We ask at which biaxial strain in the (001) plane the mean nearest-neighbour distance of YSc2Al2N5 (C2/m) reaches 2.1276 Å, within 0.0007 Å. We answer this with r2SCAN calculations in VASP 6.6.1. Calculations are available only at -1, -0.5, 0, +0.5 and +1 %.

We start at 0 %. This gives 2.1347 Å. The result to date is too high. The next step follows from the fact that stretching a crystal usually moves its atoms apart. Setting -1 % gives 2.1273 Å. With this result inside the tolerance, the search stops.